**Search over number of layers for a wanted electron affinity of MoSe2 (P6_3/mmc)**

The electron affinity of MoSe2 (P6_3/mmc) is to reach 3.573 eV within 0.010 eV. The number of layers needed is found by calculations with HSE06@PBE in GPAW. Structures were relaxed beforehand with r2SCAN+rVV10. Calculations can be run at 1, 2, 3 and 5 layers and at no other settings.

The first run, at 3 layers, gives 3.659 eV. The value is too high, and the direction is not yet known. A second run at 1 layer gives 3.474 eV. The runs at 1 layer and 3 layers bracket the target. Next, 2 layers between them, giving 3.568 eV. The search is complete after three runs, as this result lies within tolerance.